We want to find the pressure at which YAs (rock salt) has a mean nearest-neighbour distance of 2.827 Å, give or take 0.002 Å. The runs use PBEsol in Quantum ESPRESSO. Keep in mind that calculations can be run only at 0, 1.5, 3 and 4.5 GPa, so the answer has to be one of these settings.

A first run at 0 GPa yields 2.875 Å.

The result so far is too high, and pressure usually brings the atoms closer together. On that basis the search continues with 1.5 GPa, which returns 2.858 Å.

A linear estimate from the last two runs puts the target near 4.2 GPa. We run at 4.5 GPa, the closest setting available, and get 2.828 Å.

This is within the tolerance, so the search ends here.